For 10 films that contain cadmium, the task is to find one whose ionisation energy equals 6.0 eV within 0.1 eV, by calculating the ionisation energy of single candidates in SIESTA with LDA.

Earlier calculations provide the mean nearest-neighbour distance for every candidate, as shown below.

| candidate | crystal structure | film | mean nearest-neighbour distance (Å) |
|---|---|---|---|
| CdS(110) | zinc blende | 6.2 Å | 2.46 |
| SrCd2Sb2(10-11) | – | 7 Å, Sr at the surface | 2.92 |
| Cd2TeS(110) | – | 9 Å, S at the surface | 2.57 |
| CdSnAs2(11-20) | R-3m | 4.0 Å | 2.52 |
| CdGe2Te3(11-20) | – | 13 Å, Cd at the surface | 2.78 |
| Cd2TeSe(100) | Pmn2_1 | 4.5 Å | 2.62 |
| BaCd2Sb2(10-11) | – | 7 Å, Ba at the surface | 2.91 |
| MgCdTeS(11-20) | R3m | 6.5 Å | 2.50 |
| Zn3Cd2F10(001) | – | 8 Å, Cd at the surface | 2.01 |
| CdSe(110) | zinc blende | 10.8 Å | 2.59 |

The choice of candidates is guided by earlier results for films that contain cadmium, in which a larger mean nearest-neighbour distance mostly goes with a lower ionisation energy.

1. The search begins with CdSnAs2(11-20), giving 5.1 eV.
2. As the last result is too low, Zn3Cd2F10(001), with a smaller mean nearest-neighbour distance (2.01 Å), was calculated next and gave 6.7 eV.
3. To bring the value down, the search moved to a larger mean nearest-neighbour distance: CdS(110), with 2.46 Å, gave 5.9 eV.

The result lies within the tolerance, and the crystal is taken as the one that was looked for.